This section records a search for the biaxial strain in the (0001) plane at which the volume per atom of SiO2 (P6_3/mmc) equals 16.6 Å³ to within 0.1 Å³. All runs used PBEsol in VASP. The answer has to come from runs at -2.4, -1.2, 0, +1.2 and +2.4 %, as I cannot run at any other setting.

At 0 %, the first run gives 17.1 Å³.

The current value is too high. From physics, stretching a crystal usually gives it more volume. The next setting is therefore -2.4 %, and there the value is 16.6 Å³.

This is within the tolerance, so I ended the search here.